This search covers 11 sheets that contain chlorine. The target is an ionisation energy of 7.94 eV, with a tolerance of 0.09 eV, and I calculate the candidates singly with PBE in Quantum ESPRESSO.

The table below gives the band gap of each candidate, as known from earlier calculations.

| candidate | band gap (eV) |
|---|---|
| Al2NCl | 2.5 |
| Ga2NCl | 2.2 |
| Zn3SiGe2Cl18 | 2.4 |
| CdSnCl4 | 3.1 |
| MgZnCd2Cl8 | 4.1 |
| HgSnCl4 | 1.9 |
| MgHgCl4 | 2.5 |
| LiAlCl4 | 4.6 |
| In2ICl | 2.0 |
| In2NCl | 0.9 |
| GeSnCl4 | 2.4 |

I used a trend from earlier results for sheets that contain chlorine. Those with a larger band gap mostly also have a higher ionisation energy.

The first calculation, for Ga2NCl, gives 5.75 eV. The value is below the target. I therefore chose MgZnCd2Cl8, with its larger band gap of 4.1 eV, and got 7.92 eV. This crystal is the one that matches the target of 7.94 eV, so the search is complete.